The aim is a volume per atom of 10.862 Å³, within 0.500 Å³, among 12 crystals of space group P2/m. Each candidate gets its own LDA calculation in the unnamed plane-wave code.

Known mean atomic mass for all candidates:

```
candidate   mean atomic mass (u)
CoPt2RuSi8                 64.57
ZrSnSe2S2                  72.00
CoPdTe4                   112.63
GeSn3                     107.19
CoIr2RuSi8                 64.09
ZrPtSe4                   100.36
TiTaRu2                   107.74
Co2PdIrSi8                 53.43
TaSnS4                     71.32
V2IrRuO8                   43.60
Nb2VWO8                    45.72
AgW3                      164.85
```

Previous data on crystals of space group P2/m link a higher mean atomic mass to a larger volume per atom in most cases, and that steers which candidate comes next.

The search starts with CoPdTe4, whose volume per atom comes out at 22.262 Å³. Above target, so the next pick is V2IrRuO8, whose mean atomic mass, 43.60 u, is lower. Result: 9.783 Å³. The linear estimate from the last two results is a mean atomic mass of about 49.57 u. Of the crystals left, Nb2VWO8, at 45.72 u, is nearest, and it gives 10.768 Å³. Close enough to 10.862 Å³. This crystal is the one, found after three runs.